The aim is to identify which of 14 crystals with the Heusler structure has a minimum optical phonon frequency of 171.7 cm⁻¹, within 4.0 cm⁻¹. The minimum optical phonon frequency is calculated for one candidate at a time, using PBE in GPAW.

Values of the bulk modulus from earlier calculations are available for each candidate and are shown in the table below.

| candidate | bulk modulus (GPa) |
|---|---|
| Li2LaCd | 32.3 |
| MgFeCo2 | 140.1 |
| Li2LaGa | 41.0 |
| AlRu2Mo | 242.7 |
| AlNi2Mo | 198.4 |
| Li2AlIn | 38.0 |
| TaAlRu2 | 240.9 |
| TaV2W | 214.2 |
| NbAlW2 | 211.6 |
| LiGa2Ni | 90.5 |
| Ru2SiGe | 231.8 |
| Ni2AgSn | 136.0 |
| NbWMo2 | 248.4 |
| LiPd2Sn | 108.3 |

In earlier results for crystals with the Heusler structure, those with a higher bulk modulus have mostly shown a higher minimum optical phonon frequency. The search makes use of this relation when selecting candidates. TaV2W is taken as the first candidate. The calculated minimum optical phonon frequency is 145.9 cm⁻¹. As the result is too low, a candidate with a higher bulk modulus is taken next. For NbWMo2 (248.4 GPa), the calculation gives 181.9 cm⁻¹. Fitting a straight line to the last two points gives a bulk modulus of roughly 238.7 GPa for the target. Among the candidates left, TaAlRu2, with 240.9 GPa, is closest. Its result is 169.1 cm⁻¹. The value agrees with the target of 171.7 cm⁻¹ within the tolerance, so this crystal is the one being looked for.